**Search for a prescribed change in volume per atom among tantalum-doped crystals that contain sulfur**

The target is a change in volume per atom of -0.8 % within 0.1 %. Candidates are 12 tantalum-doped crystals that contain sulfur, calculated successively with GFN1-xTB in tblite.

Previously calculated distances to the site's neighbours of the candidates are given below.

| candidate | crystal structure | defect | mean distance to neighbours (Å) |
|---|---|---|---|
| Mo4Se3S5 | P3m1 | Ta-doped, cell of 36 atoms | 2.450 |
| Nb3S4 | P6_3/m | Ta-doped, cell of 28 atoms | 2.593 |
| WS2 | P6_3/mmc | Ta-doped, cell of 24 atoms | 2.439 |
| W3SeS5 | Cm | Ta-doped, cell of 27 atoms | 2.458 |
| NbMoS4 | Pmma | Ta-doped, cell of 24 atoms | 2.453 |
| MoS2 | P6_3/mmc | Ta-doped, cell of 24 atoms | 2.438 |
| WMoS4 | R3m | Ta-doped, cell of 24 atoms | 2.441 |
| WMoSe2S2 | P3m1 | Ta-doped, cell of 24 atoms | 2.486 |
| W3MoSe7S | P3m1 | Ta-doped, cell of 36 atoms | 2.537 |
| WMo3S8 | Pmm2 | Ta-doped, cell of 24 atoms | 2.438 |
| WMo3Se2S6 | Cm | Ta-doped, cell of 24 atoms | 2.473 |
| W2MoS6 | Cm | Ta-doped, cell of 36 atoms | 2.441 |

For tantalum-doped crystals that contain sulfur, earlier results link a larger distance to the site's neighbours mostly to a larger change in volume per atom. This guides the selection.

First, Ta-doped W3MoSe7S is calculated: -0.5 %. The value is too high. Ta-doped WMo3Se2S6, with a smaller distance to the site's neighbours (2.473 Å), gives -1.5 %. Since the value lies below the target, we turn to Ta-doped WMoSe2S2, whose distance to the site's neighbours is larger at 2.486 Å. It gives -0.8 %. This crystal is the one sought, and the search ends.